At what thickness of a film with (10-10) faces does the minimum direct gap of MgTe (wurtzite) reach 2.86 eV, within 0.03 eV? This is determined by calculations with LDA in GPAW 26.7.0. The structures used were those relaxed previously with PBE, a separate method. Only the settings 4, 8, 12 and 16 Å are available for runs.

The initial run at 8 Å gives a value of 2.34 eV.

The result falls short of the target. To find which way to go, a further run is made at 16 Å, which gives 2.17 eV.

The last step went the wrong way, so the next run is at 4 Å, on the other side. It gives 2.86 eV.

The result lies within the tolerance of the target value, so the search is complete after three runs.